We search for the biaxial strain in the (010) plane that brings the mean nearest-neighbour distance of Si3Ge2SnC2 (Pm) to 2.037 Å, within 0.002 Å, using SevenNet-0 calculations in SevenNet 0.13.0. Calculations are available only at -1.6, -0.8, 0, +0.8 and +1.6 %.

Starting at -0.8 %, the result is 2.042 Å.
The result so far is too high. The search continues on the side indicated by the fact that stretching a crystal usually moves its atoms apart, with -1.6 % giving 2.034 Å.
The target of 2.037 Å lies between the results for -1.6 % and -0.8 %, which are neighbouring settings, yet neither result is within tolerance. The search ends without a match. The nearest result, 2.034 Å, comes from -1.6 %. Linear interpolation places the target at about -1.30 %.